For HfTiMo2Si4 (Pmm2), the pressure is sought at which the change in volume per atom comes to −1.1 %, with a tolerance of 0.1 %. The runs are PET-OMat-S calculations performed in UPET. The set of settings at which runs are possible is limited to 1.5, 3, 4.5 and 6 GPa.

Starting at 6 GPa, the calculation returns −3.9 %. The search began at an extreme of the available settings. The value obtained there was too low, which leaves only settings on one side. Of these, 3 GPa is taken next and gives −2.0 %.

A linear estimate from the last two runs gives about 1.6 GPa. Since 1.5 GPa is the nearest available setting, it is used next, yielding −1.0 %. Since this is within the tolerance, the search terminates here, having required three runs.